## Screening sheets that contain molybdenum for a target ionisation energy

Which of 8 sheets that contain molybdenum reaches an ionisation energy of 6.01 eV, within 0.20 eV? To answer this, the ionisation energy is computed with PBE0@PBE in GPAW for one candidate at a time. The structures used here were relaxed beforehand with rev-vdW-DF2, a separate method from the one used for the properties.

Earlier calculations already provide the band gap for every candidate, and these values are collected in the following table.

| candidate | form | band gap (eV) |
|---|---|---|
| WMoTe2Se2 | single layer | 2.397 |
| CdMoTeO6 | 2 layers | 5.210 |
| WMoS4 | 2 layers | 2.530 |
| MoO3 | single layer | 3.928 |
| MoTeSe | 2 layers | 1.805 |
| MoS2 | 2 layers | 2.540 |
| WMoTe4 | single layer | 2.257 |
| MoTe2 | 3 layers | 1.877 |

In earlier results for sheets that contain molybdenum, crystals whose band gap is larger mostly have an ionisation energy that is higher, which serves as a guide for the selection.

The search starts with MoTeSe, and the calculation gives 4.74 eV.

Since the result lies below the target, a crystal with a larger band gap is taken next: MoS2, at 2.540 eV, which gives 6.08 eV.

This crystal satisfies the target within the tolerance, which ends the search after two runs.